A maximum zone-centre phonon frequency without LO shift of 251.41 cm⁻¹, to within 20.00 cm⁻¹, is wanted from among 12 crystals that contain bismuth. The maximum zone-centre phonon frequency without LO shift is worked out in MACE with MACE-MPA-0, one crystal at a time.

Each candidate has a known mean nearest-neighbour distance from earlier calculations. They are as follows.

\begin{tabular}{lrr}
\hline
candidate & structure & mean nearest-neighbour distance (Å) \\
\hline
GaBi5 & P-62m & 3.3778 \\
Bi4SbBrO4 & C2/m & 2.5115 \\
La2ScBiO6 & Fm-3m & 2.2450 \\
CuAg2Bi & P3m1 & 2.7816 \\
Ca2Mg4Bi3As & Cm & 2.8955 \\
K2TaBiO6 & Fm-3m & 2.2053 \\
Bi2O5 & Cmmm & 2.1451 \\
KGe2BiO6 & I-42m & 2.0628 \\
GaBiO3 & I4/mcm & 2.0851 \\
MgGeBi2 & I-42d & 2.8074 \\
Gd4BiSbC4 & P4/mmm & 2.5848 \\
GaAg2BiS4 & I-42m & 2.4305 \\
\hline
\end{tabular}

Among crystals that contain bismuth, a larger mean nearest-neighbour distance has mostly gone with a lower maximum zone-centre phonon frequency without LO shift in earlier results. The search uses this as a guide, within crystals that contain bismuth. The search starts with La2ScBiO6, whose maximum zone-centre phonon frequency without LO shift comes out at 746.12 cm⁻¹. Since the value is too high, Ca2Mg4Bi3As is chosen for its larger mean nearest-neighbour distance of 2.8955 Å. Its result is 255.70 cm⁻¹. This crystal is the one sought. The search is complete after two runs.